Screening crystals that contain aluminium for a target mean nearest-neighbour distance

I have 11 crystals that contain aluminium to choose from, and I want one with a mean nearest-neighbour distance of 2.357 Å within 0.020 Å. I compute the mean nearest-neighbour distance for one candidate at a time, with r2SCAN in VASP 6.6.1. The candidates are listed below with their known values of mean atomic mass.

| candidate | structure | mean atomic mass (u) |
|---|---|---|
| HfAlCo2 | P4/mmm | 81 |
| AlGa3BiAs3 | Amm2 | 84 |
| Al2InBSb2As2 | Amm2 | 72 |
| AlCuPd2 | Heusler | 76 |
| Al5CuPt | Cm | 56 |
| Al2CdSe4 | spinel | 69 |
| GaAl3N4 | R-3m | 26 |
| AlGaSbN | Pmm2 | 58 |
| AlCo5Si4 | P4/mmm | 43 |
| Zr3Hf3AlSn | R-3 | 119 |
| Zn2Al3InO8 | R-3m | 32 |

I used a trend from earlier results for crystals that contain aluminium. Those with a higher mean atomic mass mostly also have a larger mean nearest-neighbour distance.

I started with Zn2Al3InO8. Its mean nearest-neighbour distance comes out as 1.943 Å.

Since the result is too low, I moved to Al2InBSb2As2, whose mean atomic mass is higher at 72 u. The result is 2.402 Å.

Drawing a straight line through the two latest results suggests a mean atomic mass of roughly 68 u. The closest remaining crystal is Al2CdSe4, at 69 u, which yields 2.581 Å.

Against the rule of thumb, Al2CdSe4 took the result further from the target. The mean atomic mass is clearly not the only factor, and the search goes on. Since the result is too high, I moved to Al5CuPt, whose mean atomic mass is lower at 56 u. The result is 2.592 Å.

The result for Al5CuPt moved away from the target, against the rule of thumb, so the mean atomic mass is not all that counts. I continue the search. Since the result is too high, I moved to AlCo5Si4, whose mean atomic mass is lower at 43 u. The result is 2.369 Å.

This is the crystal I was looking for, so the search ends after five runs.